# Finding a suitable maximum zone-centre phonon frequency without LO shift among crystals of three elements

This example shows how to search 13 crystals of three elements for a maximum zone-centre phonon frequency without LO shift of 649 cm⁻¹, to within 20 cm⁻¹, by calculating the maximum zone-centre phonon frequency without LO shift of one candidate at a time with PBEsol in Quantum ESPRESSO.

Here is the mean nearest-neighbour distance of each candidate, as found in earlier calculations.

| candidate | mean nearest-neighbour distance (Å) |
|---|---|
| Ca4Te3Se (Pm-3m) | 3.0996 |
| Pb2SeS (Pmm2) | 2.9477 |
| Ca4PdSe6 (R-3c) | 2.6961 |
| Li6Br3N (Fm-3m) | 2.2076 |
| AlCuGe (half-Heusler) | 2.5192 |
| InBN2 (I-42d) | 1.7464 |
| PdPtGe (I-4m2) | 2.5141 |
| SrMoO3 (cubic perovskite) | 2.1383 |
| MgZnS2 (R-3m) | 2.2322 |
| Li2HfF6 (P-31m) | 2.0085 |
| Y3PbC (Pm-3m) | 2.6283 |
| TaAlNi2 (Heusler) | 2.5629 |
| TaAlC2 (R-3m) | 2.1725 |

Earlier results for crystals of three elements show that those with a larger mean nearest-neighbour distance mostly have a lower maximum zone-centre phonon frequency without LO shift. We use this to guide our choice.

1. The first candidate is Ca4Te3Se. Its maximum zone-centre phonon frequency without LO shift comes out as 190 cm⁻¹.
2. Since the value is too low, we look for a smaller mean nearest-neighbour distance. Li6Br3N has 2.2076 Å, and its result is 641 cm⁻¹.

This lies within the tolerance, so we have found our crystal after two runs.